At which biaxial strain in the (11-20) plane does the minimum direct gap of HgSe (P3_221) come to 1.089 eV, within 0.009 eV? Calculations with r2SCAN+D3(BJ) in the unnamed code answer this. The data set covers -1.5, 0, +1.5 and +3 % and no intermediate settings.

The first run, at 0 %, gives 1.157 eV. Too high so far. A single point cannot tell which way the value moves, so another run is made at -1.5 %, giving 1.086 eV.

With the target of 1.089 eV met within the tolerance, the search ends. Between the runs, an interpolation places exactly 1.089 eV at about -1.44 %.